# Band gap across crystals that contain hafnium and the search for a target value

Among 13 crystals that contain hafnium, I looked for one with a band gap of 3.414 eV to within 0.200 eV. The calculations were done with RPBE in VASP 6.6.1, one candidate at a time. The relaxation of the structures was done separately, with PBE, before these calculations. We already know the mean atomic mass of all the candidates. They are listed here:

```
candidate,mean atomic mass (u)
Ca2ZrHfS6 (R3),54.22
Sr2ZrHfO6 (P4/mcc),54.09
Hf2SiSnO8 (Pmm2),52.65
ZrHf2N2 (R3m),95.24
Hf2GeN4 (P2_1/m),69.38
Hf3Ga2W3 (R32),153.30
ZrHf3O8 (I-42m),62.89
Hf3Ti2N5 (C2/m),70.12
ZrHfO4 (Pc),55.62
HfNbAlC (P-3m1),77.60
ZrHfGe2O8 (I-4m2),45.25
Hf2NbN2 (R3m),95.58
ZrHfSi2O8 (I-4m2),37.82
```

The choice was guided by earlier results for crystals that contain hafnium, where those with a higher mean atomic mass mostly had a smaller band gap. First came Hf2NbN2. Its band gap came out at 0.000 eV. Since the result is below the target, I moved to a lower mean atomic mass and took ZrHfGe2O8 (45.25 u), which gave 4.059 eV. Drawing a straight line through the last two results, the target should lie near a mean atomic mass of 53.25 u. The closest remaining candidate is Hf2SiSnO8 (52.65 u), which gave 3.447 eV. Since that is close enough to 3.414 eV, this crystal is the one the search was meant to find, and the search ends after three runs.